## A target Young's modulus among crystals that contain carbon

Among 11 crystals that contain carbon, the aim is one with a Young's modulus of 247.2 GPa, give or take 10.0 GPa. The Young's modulus is calculated with PET-OMat-S in UPET 0.3.1 for one candidate after another. Each candidate's formation energy has been calculated before, and the values are listed below.

\begin{tabular}{lrr}
\hline
candidate & structure & formation energy (eV/atom) \\
\hline
HfCrWC3 & P3m1 & -0.216 \\
Hf2TaC3 & Immm & -0.926 \\
Si2GeC3 & P6\_3mc & -0.041 \\
HfTa3C4 & P4/mmm & -0.746 \\
Si7GeSn2C2 & Cm & 0.328 \\
Hf2Ti3C2N3 & R3m & -1.434 \\
HfNb4C2N3 & R3m & -0.938 \\
Cr4MoAs4C & P3m1 & 0.012 \\
HfTiV2C2N2 & P4/mmm & -0.966 \\
Sc3AlC & Pm-3m & -0.616 \\
SiGe5C2 & P-42m & 0.495 \\
\hline
\end{tabular}

Among crystals that contain carbon, a higher formation energy has mostly gone together with a lower Young's modulus in earlier results, and that pattern guides the search.

The search starts with HfCrWC3, which gives 402.3 GPa.

Since the value is above the target, SiGe5C2 follows, its formation energy of 0.495 eV/atom being higher. It returns 147.1 GPa.

A linear estimate aims at a formation energy of about 0.216 eV/atom, and Si7GeSn2C2, at 0.328 eV/atom, is the nearest candidate remaining. It gives 116.4 GPa.

That result for Si7GeSn2C2 does not fit the rule of thumb, showing that more than formation energy is at play. More candidates remain to be tried. Since the value is below the target, Si2GeC3 follows, its formation energy of −0.041 eV/atom being lower. It returns 388.5 GPa.

By a linear estimate from the last two results, the target lies near a formation energy of 0.151 eV/atom. The closest remaining candidate is Cr4MoAs4C, at 0.012 eV/atom, which yields 243.2 GPa.

This is the crystal the search was looking for, found after five runs.